The question is at which isotropic strain the pressure of TiAl (P4/mmm) equals -12.0 GPa, to within 1.0 GPa. It is answered by PBE calculations carried out in the unnamed code. Runs are available only at the following settings: -1.89, -0.36, +0.81, +1.07 and +5.2 %.

The initial calculation at +1.07 % yields -3.4 GPa. The current result is too high. It is known that compressing the lattice raises the pressure. Accordingly, +5.2 % is chosen next. Result: -12.7 GPa.

This value lies within the tolerance around the target of -12.0 GPa, so the search stops here. An interpolated estimate for reaching exactly -12.0 GPa is +4.889 %.